**Adjusting the pressure to reach a required lattice parameter c of TlBiS2 (R-3m)**

At which pressure does the lattice parameter c of TlBiS2 (R-3m) come to 20.71 Å, within 0.05 Å? This was determined from PBEsol calculations in GPAW. Runs can only be performed at the following settings: 0, 2, 4 and 6 GPa.

The first run, at 0 GPa, gives 21.64 Å. The value so far is too high. Since pressure usually shortens the lattice parameters, the next run uses 4 GPa, which gives 20.96 Å.

The linear estimate based on the last two points is about 5.5 GPa. Since 6 GPa is the nearest setting that can be used, it was run next and yields 20.70 Å. The result is close enough to the target of 20.71 Å, and three runs were needed in total.

For reference, the complete set of runs is given below, in the order in which they were performed.

| pressure (GPa) | c (Å) |
|---|---|
| 0 | 21.64 |
| 4 | 20.96 |
| 6 | 20.70 |